## A target transverse speed of sound and where to find it among crystals that contain phosphorus

Among 9 crystals that contain phosphorus, one is sought whose transverse speed of sound is 4.11 km/s within 0.08 km/s. Calculations with LDA in VASP are run on one candidate after another. The table below gives the mean atomic mass of each candidate, which is known beforehand.

\begin{tabular}{lrr}
\hline
candidate & structure & mean atomic mass (u) \\
\hline
Ga3As2P & I-4m2 & 65.0 \\
In4Sb2AsP & I-4 & 101.1 \\
Al3SbAsP & P3m1 & 51.4 \\
Al4PN3 & P-43m & 22.6 \\
AlP & NiAs type & 29.0 \\
Sc2AsP & P4/mmm & 49.0 \\
NbP & I4\_1md & 61.9 \\
InPS4 & I-4 & 45.7 \\
AlIn4As2P3 & R3m & 72.9 \\
\hline
\end{tabular}

We can use a trend seen before in crystals that contain phosphorus: a higher mean atomic mass mostly comes with a lower transverse speed of sound. It points to the next candidate.

The first candidate is Sc2AsP. Its transverse speed of sound comes out at 3.83 km/s. That is too low, so next is a crystal with a lower mean atomic mass. This is AlP, at 29.0 u, and it gives 4.08 km/s. Found it after two runs. The search ends.